This section identifies which of 10 crystals that contain tin has a maximum zone-centre phonon frequency without LO shift of 126.40 cm⁻¹, within 20.00 cm⁻¹. We calculated candidates one by one with MACE-MPA-0 in MACE.

For each candidate, the table gives the known mean atomic mass.

| candidate | mean atomic mass (u) |
|---|---|
| InCuSnBi (P3m1) | 127 |
| SrSn2PbO6 (I-42m) | 63 |
| Ge6SnPb (Pm) | 95 |
| HfTiSn2O8 (P-1) | 49 |
| Zn3Ag3Sn2 (Pm) | 95 |
| Zn4SnO5 (R3m) | 46 |
| SrMnSn2 (I4/mmm) | 95 |
| ZrHfSnPb3O9 (P3m1) | 77 |
| TaSn2BiO6 (Fm-3m) | 72 |
| Ru2SnPb3O9 (P4/mmm) | 72 |

The choice of candidates followed a trend from earlier results for crystals that contain tin. In these, the maximum zone-centre phonon frequency without LO shift mostly falls as the mean atomic mass rises.

TaSn2BiO6 was calculated first. It gives 798.25 cm⁻¹.

The result exceeds the target. InCuSnBi, with its higher mean atomic mass of 127 u, gives 124.67 cm⁻¹.

This is the crystal that was sought.